The aim is to find, among 13 crystals of space group R3m that contain nitrogen, a crystal with a density of 6.123 g/cm³, accepted within 0.300 g/cm³. Each candidate is calculated separately with PET-MAD-S 1.6, using UPET 0.3.1.

The search is guided by the mean atomic mass, which is known for each candidate and listed here.

```
candidate   mean atomic mass (u)
YAlIn2N4                    50.2
HfTiN2                      63.6
ZrHf2Ti2N5                  61.4
Li2HN                        7.2
VWCN                        65.2
Sc2Al2BN5                   22.5
AlGaIn2N4                   47.8
TiWCN                       64.4
AlGa4As3N2                  55.9
Ga7P3N4                     45.5
ZrHfSiN                     78.0
Al5As2P2N                   36.1
Y2ScAlN4                    38.2
```

Earlier results for crystals of space group R3m that contain nitrogen show that those with a higher mean atomic mass mostly have a higher density. The next candidate is chosen with this in mind. The first calculation is for HfTiN2. Its density comes out as 7.933 g/cm³. The last result exceeds the target, so YAlIn2N4 is calculated next, with a lower mean atomic mass of 50.2 u. It gives 6.964 g/cm³. The last two results, joined by a straight line, meet the target at a mean atomic mass of about 38.6 u. Of the remaining crystals, Y2ScAlN4 (38.2 u) is closest. It gives 5.197 g/cm³. From the last two points, a straight line predicts a mean atomic mass of roughly 44.5 u. The nearest remaining crystal is Ga7P3N4, with 45.5 u. It yields 5.088 g/cm³. Contrary to the rule of thumb, Ga7P3N4 lies further from the target than the previous candidate. This shows that the mean atomic mass is not the only factor, and the search goes on. Since the value is too low, a candidate with a higher mean atomic mass is chosen next. This is AlGaIn2N4, whose mean atomic mass is 47.8 u, and its result is 6.022 g/cm³. This crystal is the one that was looked for, so the search ends here.